This work finds, by PBE calculations with SIESTA, the pressure for which the minimum direct gap of Sr2HfTiO6 (P4/mmm) equals 2.555 eV to within 0.010 eV. Within this study, simulations are restricted to 0, 5, 10, 15 and 20 GPa.

At 0 GPa, the initial calculation yields 2.473 eV. Starting from the outermost setting produced a result that was too low. This leaves one side of the range, and 5 GPa is tried next, giving 2.550 eV. The result agrees with the target of 2.555 eV within the tolerance, and the search is complete.